**Matching of a target gap between filled and empty levels within a set of carbon-doped crystals**

The task is to identify which of 13 carbon-doped crystals has a gap between filled and empty levels of 0.47 eV within 0.04 eV. Candidates are calculated one after another with PBE, using GPAW.

The following table lists the distance to the site's neighbours of the candidates as determined in earlier calculations.

```
candidate  crystal structure                                                               defect  mean distance to neighbours (Å)
Si5Ge                  P-3m1                                            C-doped, cell of 36 atoms                            2.011
Si3N4                  I-43d                                            C-doped, cell of 28 atoms                            1.834
Ga4InAs5                 R3m                                            C-doped, cell of 30 atoms                            2.160
Ge                   diamond                                            C-doped, cell of 32 atoms                            2.112
Si5GeN8                   Pm                                            C-doped, cell of 28 atoms                            1.838
Hf2Si2SeS               P4mm                                            C-doped, cell of 24 atoms                            2.354
Ge3N4                  I-43d                                            C-doped, cell of 28 atoms                            1.925
Si3Ge4Sn                Amm2                                            C-doped, cell of 32 atoms                            2.107
AlN                 wurtzite                                            C-doped, cell of 36 atoms                            1.970
GaBAs2                 P-4m2                                            C-doped, cell of 32 atoms                            2.174
Si2Ge                  P-3m1                                            C-doped, cell of 24 atoms                            2.062
H4NF                  P6_3mc                                            C-doped, cell of 36 atoms                            1.232
Li2Zn2AsP                R3m  C-doped, +1.2% biaxial strain in the (0001) plane, cell of 24 atoms                            2.312
```

For carbon-doped crystals, a larger distance to the site's neighbours has been found in earlier results to go mostly with a smaller gap between filled and empty levels, and the selection was guided accordingly.

1. Starting with C-doped Hf2Si2SeS, a value of 0.00 eV is obtained.
2. As the value falls short of the target, a candidate with a smaller distance to the site's neighbours is chosen, namely C-doped Ge (2.112 Å), which yields 0.00 eV.
3. Since the value is too low, the search moves to a smaller distance to the site's neighbours. For C-doped Si5GeN8, with 1.838 Å, 0.47 eV is obtained.

This is within the tolerance of the target, 0.47 eV, and this crystal is therefore identified as the one sought. The search ended after three runs.